Task: find the biaxial strain in the (001) plane at which the effective electron mass of Si5GeN8 (Pm) reaches 0.507 mₑ, within 0.001 mₑ. Calculations with PBE+D3(BJ) in SIESTA answer this. All structures had been relaxed with PBEsol before these calculations. Calculations can be set up at -1.5, 0, +1.5 and +3 % and at no other settings.

A first calculation at 0 % yields 0.516 mₑ.

The value is above target. To find the direction, the next run is at +1.5 %: 0.507 mₑ.

The target is met within the tolerance, which ends the search.